Finding the right biaxial strain in the (10-10) plane for a chosen volume per atom in GaN (wurtzite)

At which biaxial strain in the (10-10) plane does the volume per atom of GaN (wurtzite) reach 11.159 Å³, give or take 0.030 Å³? Calculations with TM in VASP can answer that. Runs are possible at -2, 0, +1 and +2 %, and at no other settings.

To begin with, a run at 0 % gives 11.444 Å³. The value so far is too high. Since stretching a crystal usually gives it more volume, the next setting to try is −2 %, which gives 11.142 Å³. At −2 % the value is 11.142 Å³, close enough to 11.159 Å³. The search took two runs.